## The pressure at which Pb3AsPO8 (R3m) reaches a given band gap

At what pressure does the band gap of Pb3AsPO8 (R3m) come to 3.228 eV, within 0.008 eV? This is answered by calculations with vdW-DF-C09, carried out in SIESTA. Before these calculations, all structures were relaxed with a different method, LDA. The data set contains runs for 0, 2, 4 and 8 GPa, and for no other settings.

The first run, at 0 GPa, gives 3.061 eV. The first run used a setting at one end of the available range, and its value came out too low. Only settings on one side of it remain, so the next run uses 2 GPa. It gives 3.112 eV. The last two runs define a straight line that meets the target at about 6.5 GPa. The nearest setting available is 8 GPa, where the calculation gives 3.225 eV. This meets the target of 3.228 eV within the tolerance. The search took three runs in total.